## Screening crystals that contain hafnium for a specified band gap

Which of 10 crystals that contain hafnium has a band gap of 3.5 eV, within 0.1 eV? To find out, the band gap was calculated for one candidate after another with TPSS in VASP. Prior to the calculations reported here, each structure was relaxed with r2SCAN. For each candidate, the known mean atomic mass is shown in the table below.

```
candidate          mean atomic mass (u)
Hf2SnO6 (P-3m1)                    63.5
Hf3CN2 (P6_322)                    95.9
HfAl2PbO6 (R32)                    53.6
KScHf2O6 (Amm2)                    53.7
HfCd4SnO8 (P2/m)                   62.5
Hf2GeSnO8 (Pmmm)                   56.4
HfTiSiGe (P2_1/m)                  81.8
HfTi2N3 (P-3m1)                    52.7
Hf2NbCN2 (P-3m1)                   81.7
Zr3HfO8 (Cmmm)                     48.3
```

Among crystals that contain hafnium, previous results show that the band gap is mostly smaller where the mean atomic mass is higher, so the choice was guided by the mean atomic mass.

First, HfCd4SnO8 was calculated, and the result is 1.1 eV. The result falls short of the target, so HfTi2N3 was chosen for its lower mean atomic mass (52.7 u). It gives 0.0 eV. The result for HfTi2N3 moved away from the target, against the rule of thumb, so the mean atomic mass is clearly not all that matters. The search continues below. Since the result is too low, I moved to Zr3HfO8, whose mean atomic mass is lower at 48.3 u, and this gives 3.5 eV. As this falls within the tolerance, this crystal is the one sought, and no further crystals were examined.